Finding the isotropic strain that gives CdCu2GeSe4 (I-42m) the wanted volume per atom

We want the isotropic strain at which CdCu2GeSe4 (I-42m) has a volume per atom of 23.1 Å³, to within 0.1 Å³. To find it we run PBEsol in the unnamed code at several settings. Runs are possible only at 0, +0.75, +1.5, +2.25 and +3 %.

Our first setting is 0 %. It gives 22.6 Å³.

Our last value was too low, and since a stretched lattice has more volume per atom, we know where to look next. The run at +1.5 % gives 23.7 Å³.

From the last two runs, a straight line predicts the target at roughly +0.68 %. The nearest setting on offer is +0.75 %. It yields 23.1 Å³.

That is within the tolerance, so the search ends here.